Adjustment of pressure to meet a lattice parameter c specification for Al2PBr (P-6m2)

Target: a lattice parameter c of 16.0732 Å for Al2PBr (P-6m2), within 0.0400 Å. The setting varied is pressure, and the lattice parameter c is calculated with rev-vdW-DF2 using VASP 6.6.1. Only the following settings can be checked: 0, 2, 4 and 8 GPa.

The first run, at 0 GPa, gives 16.4331 Å. Current result: too high. It is known that pressure usually shortens the lattice parameters. That points to 2 GPa, which gives 16.0559 Å. Since this is within tolerance, the search ends after two runs.